The aim is to find the strain along [0001] under uniaxial stress at which ZnS (P6_3mc) has a mean nearest-neighbour distance of 2.350 Å, to within 0.002 Å. I use SevenNet-0 in SevenNet. The settings I can compute are limited to -1.5, -0.75, 0, +0.75 and +1.5 %.

At -1.5 %, the result is 2.345 Å. The value so far is too low. Since stretching a crystal usually moves its atoms apart, I moved to 0 %, which gives 2.360 Å. Fitting a straight line to the last two runs, I expect the target near -1.00 %. The run at -0.75 %, the nearest option, gives 2.353 Å. The search ends without a match. Results for -1.5 % and -0.75 %, adjacent settings, fall on either side of 2.350 Å, and both are outside the tolerance. -0.75 % comes closest at 2.353 Å. Interpolating linearly between them, I estimate the target setting at about -1.03 %.